We ask at which strain along [0001] under uniaxial stress the mean nearest-neighbour distance of LaLuCO (R3m) reaches 2.449 Å within 0.001 Å, and answer this with PBEsol calculations in GPAW. We compute this quantity only at -3, -1.5, 0, +1.5 and +3 %.

The search begins at +3 %, which yields 2.435 Å.

Because the first run sits at an extreme setting and its value falls short of the target, every remaining candidate lies on one side. The next run uses +1.5 % and yields 2.440 Å.

A straight line through the last two runs reaches the target at about -1.2 %. The nearest available setting, -1.5 %, gives 2.454 Å.

The straight line through the two most recent points crosses the target at roughly -0.4 %. Running at 0 %, as close as the settings allow, gives 2.449 Å.

This run satisfies the tolerance and completes the search.